Finding the biaxial strain in the (110) plane that gives W3MoO12 (I4mm) the wanted density

Using PBEsol in VASP, we look for the biaxial strain in the (110) plane at which the density of W3MoO12 (I4mm) equals 6.11 g/cm³ to within 0.01 g/cm³. Keep in mind that calculations are available only at -2, -1, 0, +1 and +2 %, so the answer has to be one of these settings.

The calculation at 0 % comes out at 6.25 g/cm³. So far the result is too high. Recall that stretching a crystal usually lowers its density. Following that, we try +1 % next and obtain 6.18 g/cm³. A linear estimate from the last two points puts the target near +2.0 %. We take the closest setting, +2 %, and obtain 6.11 g/cm³. The target is met within the tolerance, and the search is complete.